We calculate the mean nearest-neighbour distance of Zn5CdS6 (Cm) with PET-OMat-S in UPET at several values of the biaxial strain in the (100) plane until it equals 2.384 Å within 0.001 Å. The available settings are 0, +0.8, +1.6 and +2.4 %, and no others.

At 0 %: 2.370 Å. Stretching a crystal usually moves its atoms apart. With the value too low, the search moves to +1.6 %, which gives 2.381 Å. Drawing a straight line through the last two results gives roughly +2.04 %. The closest setting, +2.4 %, yields 2.384 Å. The target of 2.384 Å is met within the tolerance, and the search stops here.